We look for the strain along [001] under uniaxial stress that brings the volume per atom of ScCrH2 (Pmmm) to 9.967 Å³, within 0.005 Å³, calculating each setting with PBEsol in the unnamed plane-wave code. We can only run the calculations at -1, 0, +1 and +2 %.

The search opens with a run at 0 %, which gives 10.008 Å³. The value so far is too high. Since stretching a crystal usually gives it more volume, we move to -1 %, which gives 9.970 Å³. That result is close enough to the target of 9.967 Å³, and we stop after two runs.